The task is to find the biaxial strain in the (0001) plane at which Si3Ge3N8 (P-6) has a minimum direct gap of 4.57 eV, to within 0.05 eV. Calculations with PBE0@PBE, run in GPAW, are used for this. Before these calculations, the structures had been relaxed with a different method, PBE. Calculations are available only at the following settings: 0, +1.2, +2.4 and +3.6 %.

Starting at 0 %, the calculation gives 5.25 eV. An extreme setting was used first, and the value it produced is above the target. Because no setting lies further out, the search proceeds inward to +2.4 %, which gives 4.60 eV. The target is reached within the tolerance after two runs, and the search ends here.